# Screening crystals of two elements for a target volume per atom

Here the question is which crystal among 9 crystals of two elements reaches a volume per atom of 36.76 Å³, within 1.00 Å³. We calculate the volume per atom candidate by candidate with revPBE+D3(BJ) in CP2K 2026.2. Below you find the mean atomic mass of each candidate, taken as known before the search starts.

```
candidate,structure,mean atomic mass (u)
ZnF2,fluorite,34
SiO2,I4_1/amd,20
RbBr,rock salt,83
Cu2O,Pn-3m,48
LaHg2,P6/mmm,180
TeSe,zinc blende,103
SrCa,P4/mmm,64
MgF2,fluorite,21
In2S3,R-3c,65
```

Since earlier results for crystals of two elements show that those with a higher mean atomic mass mostly have a larger volume per atom, we let the mean atomic mass guide our choice.

We start with ZnF2, whose volume per atom comes out as 10.89 Å³. That falls short of the target, so we move to TeSe, which has a higher mean atomic mass of 103 u. The calculation gives 36.56 Å³. This matches the target of 36.76 Å³, so the search stops after two runs.